# Strain normal to the plane of Si2Ge3Sn (C222) as a function of biaxial strain in the (001) plane

The strain normal to the plane of Si2Ge3Sn (C222) was to be brought to 1.10 %, within 0.20 %, by choice of the biaxial strain in the (001) plane. The runs used GFN1-xTB in tblite. Only the settings -2, -1, +1 and +2 % were available for the runs.

The first run, at +2 %, gave -2.29 %.

The value so far was too low. Since a crystal that is stretched in a plane usually gets thinner across it, the next run used +1 %, which gave -1.14 %.

From the last two runs, a linear estimate pointed to about -0.9 %. At -1 %, the nearest setting available, the result was 1.12 %.

This was close enough to 1.10 %, and the search was closed after three runs.